# Screening of crystals of three elements for a given band gap

The aim was to find which of 10 crystals of three elements has a band gap of 3.531 eV, within 0.100 eV. Candidates were calculated one after another using r2SCAN in GPAW. Previous calculations give the formation energy of all candidates. They are summarised in the table that follows.

| candidate | formation energy (eV/atom) |
|---|---|
| Ba3SnO (Pm-3m) | -1.5871 |
| Y2Ga8Co (P4/mmm) | -0.5067 |
| Sn2SO5 (C2/m) | -1.3854 |
| Si3Ge12Sn (Pm) | 0.0346 |
| Rb2Ni3S4 (Fmmm) | -0.8952 |
| TaSi4C5 (Imm2) | -0.1091 |
| Ga2TeSe2 (I4_1md) | -0.6308 |
| MnSiO3 (R-3) | -2.4278 |
| Ge3Sn2C7 (P3m1) | 1.0260 |
| HfTa3C4 (C2/m) | -0.8572 |

For crystals of three elements, earlier results indicate that the band gap is mostly smaller where the formation energy is higher. The choice of candidates follows this trend. The first candidate was HfTa3C4, with a band gap of 0.000 eV. The last result fell short of the target. We therefore moved to a lower formation energy and calculated MnSiO3 (-2.4278 eV/atom), obtaining 3.543 eV. It is therefore the crystal that was looked for. The search required two runs.